Runs with r2SCAN in VASP 6.6.1 were used to locate the pressure at which the density of states near the Fermi level of ScInPI (P4mm) equals 0.165 states/eV per atom to within 0.040 states/eV per atom. The crystal structures were relaxed with rev-vdW-DF2 beforehand, and these calculations use those geometries. Only 0, 1.5, 3 and 4.5 GPa are available as settings for the runs.

A first calculation at 0 GPa returns 0.064 states/eV per atom. The opening run was at the limit of the settings and gave too low a value. All other settings are therefore on the same side, and 1.5 GPa came next. It returned 0.079 states/eV per atom. Still short of the target, though moving the right way. A run further on at 4.5 GPa gives 0.285 states/eV per atom. A straight line through the last two runs reaches the target at about 2.8 GPa. The nearest available setting is 3 GPa, which gives 0.255 states/eV per atom. There is no setting between 1.5 GPa and 3 GPa, and the target of 0.165 states/eV per atom sits between their results without either being within the tolerance. The closest is 1.5 GPa, giving 0.079 states/eV per atom. A linear estimate for the target is about 2.2 GPa.